The question here is which of 9 crystals of space group R3m has a minimum direct gap of 1.5 eV, within 0.1 eV. We calculate the minimum direct gap one candidate at a time, with r2SCAN+D3(BJ) in GPAW 26.7.0. We started from structures that had been relaxed with PBE. We already have the mean atomic mass of all candidates. Here it is:

```json
[
  {"candidate": "AlInSbAs", "mean atomic mass (u)": 85},
  {"candidate": "ZnCdTe2", "mean atomic mass (u)": 108},
  {"candidate": "Al2CS", "mean atomic mass (u)": 25},
  {"candidate": "AlBSbAs", "mean atomic mass (u)": 59},
  {"candidate": "LiGaSe2", "mean atomic mass (u)": 59},
  {"candidate": "GaBP2", "mean atomic mass (u)": 36},
  {"candidate": "GaBSbAs", "mean atomic mass (u)": 69},
  {"candidate": "Al2SbAs", "mean atomic mass (u)": 63},
  {"candidate": "MgZnO2", "mean atomic mass (u)": 30}
]
```

The search draws on a trend seen in earlier results for crystals of space group R3m: a higher mean atomic mass mostly comes with a smaller minimum direct gap. For ZnCdTe2, the first candidate, we get 1.1 eV. Below target. Going to a lower mean atomic mass, we calculate AlInSbAs (85 u) and get 0.3 eV. For AlInSbAs, the value went the wrong way despite the rule of thumb. The mean atomic mass does not tell the whole story. We need to go up, so we try GaBP2, whose mean atomic mass of 36 u is lower. The calculation gives 1.4 eV. This is the crystal we were looking for, and the search ends here.